Which of 12 films with (100) faces that contain fluorine reaches an ionisation energy of 4.95 eV? A deviation of up to 0.20 eV is accepted. The candidates are calculated one after the other, using PBEsol in VASP 6.6.1.

For each candidate, the band gap was calculated earlier. The table below collects these values.

| candidate | crystal structure | film | band gap (eV) |
|---|---|---|---|
| CsHF2(100) | – | 9 Å, F at the surface | 6.356 |
| NaBF4(100) | Cmcm | 3.4 Å | 7.622 |
| SrZnAsF(100) | – | 8 Å, As at the surface | 1.073 |
| Cd3Br4F2(100) | I4/mmm | 11.9 Å | 1.778 |
| MgF2(100) | rutile | 11.6 Å | 6.461 |
| MnZnCl2F2(100) | Cmmm | 13.6 Å | 0.895 |
| Cs3H3Cl2F4(100) | – | 9 Å, Cl at the surface | 4.900 |
| BaZnAsF(100) | P4/nmm | 8.4 Å | 0.970 |
| BaIF(100) | P4/nmm | 6.9 Å | 3.256 |
| ZnCdF4(100) | Cmmm | 13.9 Å | 2.472 |
| Sr2Zn2AsPF2(100) | – | 8 Å, P at the surface | 1.163 |
| MgFeF4(100) | Cmmm | 6.7 Å | 0.153 |

Guide for the search: earlier results for films with (100) faces that contain fluorine. In these, the ionisation energy is mostly higher where the band gap is larger. CsHF2(100) is calculated first. It gives 7.46 eV. The value lies above the target. So the next candidate should have a smaller band gap. BaIF(100) is chosen, at 3.256 eV. Its result is 4.82 eV. The tolerance is met. This crystal is the result of the search.